### Finding the biaxial strain in the (0001) plane that gives Ti4WC5 (R-3m) a wanted density

The task is to find the biaxial strain in the (0001) plane at which the density of Ti4WC5 (R-3m) reaches 6.99 g/cm³, within 0.01 g/cm³. We answer it with PBE calculations in VASP. Calculations are available only at -0.8, 0, +0.8 and +1.6 %, so the answer has to be chosen from among these settings.

We begin at 0 % and obtain 7.07 g/cm³.

As the value we have is too high, we use the fact that stretching a crystal usually lowers its density to decide where to go next. This points to +0.8 %, for which the calculation gives 6.99 g/cm³. That is close enough to the target, and the search is complete after two runs.